**Screening crystals that contain arsenic for a target effective hole mass**

The question is which of 13 crystals that contain arsenic has an effective hole mass of 0.13 mₑ, within 0.02 mₑ. The effective hole mass is calculated with LDA in VASP, one candidate after the other.

For each candidate, the minimum direct gap is known from earlier calculations. The table shows these values.

| candidate | structure | minimum direct gap (eV) |
|---|---|---|
| Sb3AsSe3 | R3m | 1.1 |
| Ga3In2As3P2 | R3m | 0.4 |
| Ga4AsP3 | Pmm2 | 1.3 |
| Al3As2P | Imm2 | 1.5 |
| Al3In2As3P2 | R3m | 0.9 |
| AlGaIn2As2P2 | Pmm2 | 0.8 |
| IrAsS | Pmn2_1 | 1.4 |
| Al3AsP2 | Imm2 | 1.4 |
| Al4Sb2AsP | I-4 | 1.1 |
| Al2GaAs3 | I-4m2 | 1.3 |
| VCd2AsO7 | C2/m | 2.9 |
| Al7AsP6 | R3m | 2.1 |
| Zn4Si3GeAs8 | P-4 | 0.8 |

In earlier results for crystals that contain arsenic, the minimum direct gap and the effective hole mass mostly rise together. A larger minimum direct gap points to a larger effective hole mass. This guides the search.

1. The first candidate is Al4Sb2AsP. Its effective hole mass comes out as 0.25 mₑ.
2. This is too high. So a crystal with a smaller minimum direct gap is next: Al3In2As3P2, with 0.9 eV. It gives 0.22 mₑ.
3. The result is above the target. Next is AlGaIn2As2P2, whose minimum direct gap is smaller, at 0.8 eV. It gives 0.13 mₑ.

This crystal is the match. The search took three runs.